**Which of the crystals of space group R-3m that contain selenium meets the minimum direct gap requirement**

The task is to find which of 8 crystals of space group R-3m that contain selenium has a minimum direct gap of 1.2 eV, within 0.1 eV. We calculate the minimum direct gap one candidate at a time with PBEsol in FLEUR. The structures are relaxed with PBE first and then used as they are. The table below lists the known mean atomic mass of each candidate.

```
candidate  mean atomic mass (u)
MgZnSe2                      62
Pb2TeSe                     155
Pb2SeS                      131
RbBiSe2                     113
TlBiSe2                     143
LiBiSe2                      93
NaBiSe2                      97
NaYSe2                       67
```

Earlier results for crystals of space group R-3m that contain selenium show that a higher mean atomic mass mostly goes with a smaller minimum direct gap. This guides the choice of the next candidate.

First, Pb2SeS yields 0.4 eV. Below target. Next comes NaBiSe2, with a lower mean atomic mass (97 u), and the result is 1.2 eV. That result matches the target within the tolerance, and this crystal is the one the search looks for.